# Searching crystals of space group P3m1 for a chosen minimum direct gap

The task is to find, among 13 crystals of space group P3m1, one with a minimum direct gap of 4.262 eV, give or take 0.100 eV. Each candidate is calculated in turn with G0W0@PBE in ABINIT. Before these calculations, the structures had already been relaxed with PBE. Before any calculation, the mean atomic mass of every candidate is at hand:

| candidate | mean atomic mass (u) |
|---|---|
| MgHgS2 | 72 |
| ZnCd2TeSe2 | 96 |
| Al2InSb3 | 89 |
| AlAsN2 | 32 |
| Al2BSb2As | 64 |
| ScAlN2 | 25 |
| MgZnO2 | 30 |
| AlGaInP3 | 51 |
| Al3AsP2 | 36 |
| Cd2HgSeS2 | 95 |
| ScInO3 | 42 |
| Sc2CS | 33 |
| Li3LaBiP | 67 |

Among crystals of space group P3m1, a higher mean atomic mass usually goes with a smaller minimum direct gap. The search uses this as a guide. The first calculation is for Al3AsP2. It yields 3.023 eV. This is below the target. A candidate with a lower mean atomic mass should help, and MgZnO2 has one, at 30 u. Its result is 3.268 eV. That is too low, so the next candidate should have a lower mean atomic mass. The choice is ScAlN2, whose mean atomic mass is 25 u. It gives 4.328 eV. That result is close enough to the target of 4.262 eV. The search ends with this crystal.